Screening crystals of three elements for a target band gap

This study searches among 12 crystals of three elements for one with a band gap of 3.5 eV, to within 0.2 eV, calculating candidates one by one with PBE0 in the unnamed code.

The mean atomic mass is already known for each candidate and is listed in the following table.

\begin{tabular}{lr}
\hline
candidate & mean atomic mass (u) \\
\hline
SnPSe3 (P2\_1/c) & 77 \\
LiInTe2 (chalcopyrite) & 94 \\
BaSnO3 (cubic perovskite) & 61 \\
CsSnI3 (P4/mbm) & 126 \\
BaTiO3 (R3m) & 47 \\
KMgF3 (cubic perovskite) & 24 \\
RbZnF3 (cubic perovskite) & 42 \\
Al2SbP (P-4m2) & 52 \\
BaTiO3 (Amm2) & 47 \\
TlBiSe2 (R-3m) & 143 \\
PbZrO3 (Amm2) & 69 \\
GaAlP2 (P-4m2) & 40 \\
\hline
\end{tabular}

The search is guided by a trend seen in earlier results for crystals of three elements, where a higher mean atomic mass mostly comes with a smaller band gap.

The first calculation, for TlBiSe2, yields a band gap of 1.1 eV. Since the last result is too low, CsSnI3 is chosen next for its lower mean atomic mass of 126 u. The calculation gives 1.5 eV. To raise the value toward the target, we move to a lower mean atomic mass with LiInTe2, whose mean atomic mass is 94 u. Its result is 3.0 eV. A straight line through the last two results puts the target at a mean atomic mass of about 83 u. Of the candidates left, SnPSe3 (77 u) comes nearest, and it gave 2.4 eV. Against the rule of thumb, SnPSe3 gave a value further from the target. The mean atomic mass alone does not decide the outcome, and the search goes on. To raise the value toward the target, we move to a lower mean atomic mass with BaSnO3, whose mean atomic mass is 61 u. Its result is 3.4 eV. Its result matches the target of 3.5 eV within the tolerance, so the search stops after five runs with this crystal.